Among 10 phosphorus-doped crystals, one with a maximum gap near the Fermi level of 1.8 eV, within 0.1 eV, was sought. Candidates were calculated one after another with HSE06, using VASP. Below, each candidate is listed with its distance to the site's neighbours, taken from earlier calculations.

```
candidate	crystal structure	defect	mean distance to neighbours (Å)
Zr3GeO8	I-42m	P-doped, cell of 24 atoms	2.5310
In2O3	R-3c	P-doped, cell of 30 atoms	2.5714
Mg8SiGe3	Pm-3m	P-doped, cell of 24 atoms	2.7746
PbTe	rock salt	P-doped, cell of 32 atoms	3.1196
Mg3BN3	P6_3/mmc	P-doped, cell of 56 atoms	2.3157
CuScO2	P6_3/mmc	P-doped, cell of 32 atoms	1.9776
GeN2	Pa-3	P-doped, cell of 24 atoms	1.9848
Al2O3	R-3c	P-doped, cell of 40 atoms	2.0836
Li3NbO4	I-43m	P-doped, cell of 32 atoms	2.4407
InAgSe2	I-42d	P-doped, cell of 40 atoms	2.4750
```

Earlier results for phosphorus-doped crystals showed that those with a larger distance to the site's neighbours mostly had a smaller maximum gap near the Fermi level, and this guided the choice of candidates. P-doped Al2O3 was calculated first. Its maximum gap near the Fermi level was 4.9 eV. To bring the value down, P-doped PbTe was calculated next, its distance to the site's neighbours being 3.1196 Å and thus larger. The result was 1.3 eV. The result was too low, so a crystal with a smaller distance to the site's neighbours was taken next: P-doped Mg8SiGe3, whose distance to the site's neighbours is 2.7746 Å. It gave 0.3 eV. Contrary to the rule of thumb, P-doped Mg8SiGe3 gave a value further from the target. The distance to the site's neighbours alone did not decide the outcome. Since the value fell short of the target, the next candidate was P-doped Mg3BN3, with a smaller distance to the site's neighbours of 2.3157 Å. Its result was 1.7 eV. The target was reached by P-doped Mg3BN3, at 1.7 eV.